We calculate the effective hole mass of 9 crystals of three elements one by one with PBE in VASP 6.6.1 until one reaches 0.694 mₑ within 0.070 mₑ.

Previous calculations already determine the minimum direct gap for every candidate, which the table summarises.

| candidate | structure | minimum direct gap (eV) |
|---|---|---|
| CaSeO3 | Pnma | 4.340 |
| Be3Cd5Te8 | Cm | 1.106 |
| Zn2Al2O5 | P6_3/mmc | 1.994 |
| SiGe3O8 | P3m1 | 2.828 |
| KAu3S2 | C2/m | 1.352 |
| Zn3Cd5S8 | Cm | 1.224 |
| GeSnN2 | P2_1/c | 1.568 |
| Zr3Hf2O10 | R-3m | 3.660 |
| Al5BiSb4 | I-4m2 | 0.846 |

Among crystals of three elements, a larger minimum direct gap mostly goes with a larger effective hole mass, according to earlier results. The search uses this to pick the next candidate. Our first calculation, for Zn3Cd5S8, gives an effective hole mass of 0.352 mₑ. The value falls short of the target, so we move to Zn2Al2O5, whose minimum direct gap of 1.994 eV is larger. It gives 1.140 mₑ. Drawing a straight line through the two latest results, we expect the target at a minimum direct gap of about 1.558 eV. We take GeSnN2, at 1.568 eV the closest left, and obtain 0.704 mₑ. This crystal meets the target of 0.694 mₑ, and the search stops.